For Mn3Ge (Pm-3n), we look for the share of Mn replaced by Nb that brings the mean nearest-neighbour distance to 2.3005 Å, to within 0.0200 Å, using PBEsol calculations in the unnamed plane-wave code. For this, the options are 0, 33.3, 66.7, 83.3 and 100 %, with nothing outside that list.

First up is 33.3 %, giving 2.3798 Å. That is above the target, and a single run does not show which way to move, so a second run is made at 83.3 %. It gives 2.5674 Å. Drawing a straight line through the last two results puts the target near 12 %. We run the nearest available setting, 0 %, and get 2.3002 Å. This result is within tolerance, and the search is done.

For reference, the runs described so far are collected below in the order in which they were made.

```
share replaced (%)  mean nearest-neighbour distance (Å)
33.3                                             2.3798
83.3                                             2.5674
0                                                2.3002
```